**A target density for Al2Au (antifluorite): search over the biaxial strain in the (110) plane**

The task is set for Al2Au (antifluorite). At which biaxial strain in the (110) plane does its density come to 7.589 g/cm³, within 0.009 g/cm³? Calculations with PBEsol in the unnamed plane-wave code are used to answer this. Available settings: -0.8, 0, +0.8 and +1.6 %. No other settings can be run.

The first run is made at +0.8 %. It gives 7.651 g/cm³.

+1.6 % is chosen next. The reason is that the current value is too high and stretching a crystal usually lowers its density. The run at +1.6 % gives 7.589 g/cm³.

The result is close enough to 7.589 g/cm³, and the search is complete.